The exercise asked at which biaxial strain in the (001) plane the minimum direct gap of BiSbTe3 (P2_1/m) reached 0.41 eV, within 0.01 eV. Calculations with r2SCAN+D4 in VASP were used to answer it. The structures used here had first been relaxed with a different method, PBE+D3(BJ). Calculations were limited to the settings -1, -0.5, 0, +0.5 and +1 %.

Starting at 0 %, we found 0.38 eV. As the first value was too low and its trend unknown, a second run was made at -1 %, which gave 0.44 eV.

The linear estimate from the last two runs was about -0.50 %. The closest setting available was -0.5 %, and it gave 0.41 eV. This fell within the tolerance, so the search was complete after three runs.